The question addressed here is which thickness of a film with (001) faces yields a minimum direct gap of 2.341 eV for TiO2 (rutile), within 0.030 eV. It is answered by LDA calculations in VASP 6.6.1. The settings accessible to the calculations are restricted to 5.8, 8.8, 11.7 and 14.6 Å.

A first run at 14.6 Å gives 2.233 eV.

A value that was too low was obtained at the extreme setting used first, so that only one side of the range was left to be searched. The calculation with 8.8 Å gave 2.487 eV.

The target lies between the results at 8.8 Å and 14.6 Å, so the next calculation is carried out at 11.7 Å, giving 2.334 eV.

Since the deviation from 2.341 eV is within the tolerance, this setting was accepted and the search was terminated after three runs.